### Determination of the share of Pb replaced by Mg that sets the mean nearest-neighbour distance of PbSe (rock salt)

To find the share of Pb replaced by Mg giving PbSe (rock salt) a mean nearest-neighbour distance of 2.9814 Å (tolerance 0.0200 Å), a series of PBEsol calculations was run in Quantum ESPRESSO. Settings other than 0, 25, 50, 75 and 100 % cannot be run.

The first run, at 0 %, gives 3.0490 Å. The first run used a setting at one end of the range, and its result was too high. Only settings on one side of it remain, so 50 % is run next. It gives 2.9205 Å. A straight line through the last two points meets the target at about 26 %, so the next run is at 25 %, the nearest available setting. It gives 2.9913 Å. This is within the tolerance, and the search ends.